We looked for the biaxial strain in the (001) plane that brings the band gap of Al2GaInO6 (Cm) to 1.888 eV, with a tolerance of 0.005 eV, using PBE in Quantum ESPRESSO 7.5. The calculations could be done at -0.5, 0, +0.5 and +1 % only.

The run at 0 % comes out at 1.959 eV. This is too high, and one run cannot tell us which way to go, so we tried +1 % next. It gives 1.891 eV. That lies within the tolerance of the target, so no more runs are needed.